The task is to find, among 10 crystals of space group P-62m, one with a mean nearest-neighbour distance of 1.8868 Å within 0.0400 Å. Candidates are calculated one by one with r2SCAN+rVV10 in VASP.

For each candidate, the mean atomic mass is already available:

\begin{tabular}{lr}
\hline
candidate & mean atomic mass (u) \\
\hline
AlBN2 & 16.5 \\
CaAgP & 59.6 \\
ScNiGe & 58.8 \\
Pt2Si & 139.4 \\
InBN2 & 38.4 \\
GaBN2 & 27.1 \\
ScCuGe & 60.4 \\
GaB5N6 & 17.3 \\
Ti3Ir3Si2Ge & 94.3 \\
AlGa2B3As3N3 & 38.8 \\
\hline
\end{tabular}

Among crystals of space group P-62m, a higher mean atomic mass has mostly gone with a larger mean nearest-neighbour distance in earlier results, and the search uses this as a guide.

1. For the first candidate, AlBN2, the mean nearest-neighbour distance comes out as 1.5503 Å.
2. To raise the result, a crystal with a higher mean atomic mass is taken: InBN2 (38.4 u). Its result is 1.6302 Å.
3. By a linear estimate, the target lies at a mean atomic mass of about 108.7 u. The next candidate is Ti3Ir3Si2Ge, nearest at 94.3 u, with a result of 2.4929 Å.
4. Drawing a straight line through the last two results gives a mean atomic mass of about 55.0 u. ScNiGe, with 58.8 u, lies nearest and yields 2.5584 Å.
5. For ScNiGe, the result moved the wrong way. The mean atomic mass is therefore not the only guide. Since the value lies above the target, AlGa2B3As3N3 is chosen next for its lower mean atomic mass of 38.8 u. It yields 1.8782 Å.

Its result meets the target of 1.8868 Å within the tolerance, and the search among the crystals ends.